To find the biaxial strain in the (0001) plane at which Na3Sb (P6_3/mmc) has a density of 2.79 g/cm³ (within 0.01 g/cm³), I ran a series of PBEsol calculations with VASP 6.6.1. We can run the calculation at -1.5, -0.75, 0, +0.75 and +1.5 % and at no other setting.

A first calculation at 0 % comes out at 2.76 g/cm³.
Because stretching a crystal usually lowers its density, a result that is too low points toward -1.5 %. Running that setting gives 2.83 g/cm³.
A linear estimate from the last two results points to roughly -0.64 %. Running at -0.75 %, the nearest setting to that, gives 2.79 g/cm³.
That meets the target: at -0.75 % the value is 2.79 g/cm³, after three runs in total.